Selecting films with (10-10) faces by their surface energy: a worked example

Among 13 films with (10-10) faces, we look for a surface energy of 2.84 J/m² with a tolerance of 0.10 J/m². The surface energy of each candidate is calculated with PET-MAD-S 1.6 in UPET, one at a time.

From earlier calculations, the mean nearest-neighbour distance of every candidate is already known:

| candidate | crystal structure | film | mean nearest-neighbour distance (Å) |
|---|---|---|---|
| Cd3TeSe2(10-10) | P6_3mc | 7.6 Å | 2.633 |
| Zr2CN(10-10) | P-3m1 | 5.6 Å | 2.231 |
| AlAgO2(10-10) | P6_3/mmc | 10.0 Å | 1.937 |
| Ti2Ga(10-10) | P6_3/mmc | 3.9 Å | 2.637 |
| PtPb(10-10) | NiAs type | 3.8 Å | 2.784 |
| WMo2(10-10) | CdI2 type | 11.5 Å | 2.614 |
| CdAuSn2(10-10) | P-3m1 | 15.6 Å | 2.818 |
| GaSb(10-10) | wurtzite | 11.2 Å | 2.627 |
| MnCu(10-10) | R-3m | 5.6 Å | 2.312 |
| Ta5NbN6(10-10) | P-62m | 4.5 Å | 1.996 |
| ZrVN2(10-10) | R-3m | 3.6 Å | 1.985 |
| SrCa2F6(10-10) | P-3m1 | 10.2 Å | 2.278 |
| RbZnBr3(10-10) | P6_3/mmc | 19.1 Å | 2.807 |

Earlier results for films with (10-10) faces show that those with a larger mean nearest-neighbour distance mostly have a lower surface energy. This rule guides the choice of the next candidate. Candidate 1 is CdAuSn2(10-10), with a calculated surface energy of 0.64 J/m². The result is below the target. The next choice is a crystal with a smaller mean nearest-neighbour distance: Zr2CN(10-10), at 2.231 Å. It gives 2.51 J/m². To raise the result, we choose a smaller mean nearest-neighbour distance. The candidate Ta5NbN6(10-10) (1.996 Å) gives 3.23 J/m². The search ends here without a match. From the results so far and the rule that guided the search, the wanted crystal should have a mean nearest-neighbour distance between 1.996 Å and 2.231 Å. None of the untried candidates falls in that range. The closest result was that of Zr2CN(10-10), at 2.51 J/m².